Screening of crystals of space group P-3m1 that contain sulfur for a target density

The density of 15 crystals of space group P-3m1 that contain sulfur is computed candidate by candidate at the r2SCAN+rVV10 level in the unnamed plane-wave code until a value of 6.343 g/cm³ within 0.100 g/cm³ is obtained. Known values of the mean atomic mass are given for all candidates in the following table.

```
candidate  mean atomic mass (u)
Hf3MoS8                      74
ZrHf3S8                      74
Hf3NbS8                      74
Mg2PbSe2S                    74
NbPt3S8                      78
Mo2Se3S                      77
Hf3TiS8                      70
MnGa2S4                      46
Zn2PbSe2S                    88
Ga2Fe2S5                     46
HgSnPb4S6                   112
TiNbSe2S2                    60
PtSnS4                       74
ZrSnS4                       56
TiSnS4                       49
```

Earlier results for crystals of space group P-3m1 that contain sulfur show that a higher mean atomic mass mostly goes with a higher density, and this trend is used to guide the choice of candidates. Calculation of the first candidate, ZrHf3S8, gives 5.433 g/cm³. As the result is too low, Zn2PbSe2S is calculated next, its mean atomic mass of 88 u being higher. It yields 7.057 g/cm³. A linear estimate from the last two results puts the target near a mean atomic mass of 82 u. The nearest remaining candidate, NbPt3S8, with 78 u, yields 6.592 g/cm³. The result lies above the target, and the next candidate is therefore Mo2Se3S, whose mean atomic mass is lower at 77 u. A value of 6.384 g/cm³ is obtained. This crystal is therefore the one sought, and the search was ended after four runs.